### A search over the shear strain between [010] and [100] for a desired band gap in AlGaInSb3 (Imm2)

For AlGaInSb3 (Imm2), the shear strain between [010] and [100] is to be found at which the band gap equals 0.842 eV within 0.006 eV. To this end, a series of calculations is performed in GPAW 26.7.0 with HSE06@PBE. Prior to these calculations, the crystal structures were relaxed with PBEsol. Runs were possible at 0, +1.5, +3 and +4.5 % only, and the discussion below is confined to these settings.

At 0 %, the initial calculation yields a value of 0.877 eV. An extreme setting was chosen for the first run, and the result exceeds the target. Consequently the search is confined to one side of the range. The next run, at +1.5 %, returns 0.840 eV. At +1.5 %, the calculation gives 0.840 eV, which satisfies the target of 0.842 eV. In total, two runs were required. Between the runs, interpolation gives about +1.42 % as the setting at which the value would be exactly 0.842 eV.